Search over share of H replaced by F for a target mean nearest-neighbour distance of TiH2 (fluorite)

This section determines the share of H replaced by F for which TiH2 (fluorite) has a mean nearest-neighbour distance of 2.046 Å, with a tolerance of 0.020 Å. The calculations were done with SevenNet 0.13.0 at the SevenNet-0 level. Runs are limited to 0, 12.5, 62.5, 87.5 and 100 %.

A first calculation at 100 % yields 2.249 Å. Because the first run was made at an end setting and gave a value above the target, the search can continue on one side only. The next run uses 87.5 % and gives 2.130 Å. The last step went in the right direction but not far enough, so the next run is at 62.5 %. It gives 2.036 Å. The target is reached at 62.5 % (2.036 Å), after three runs.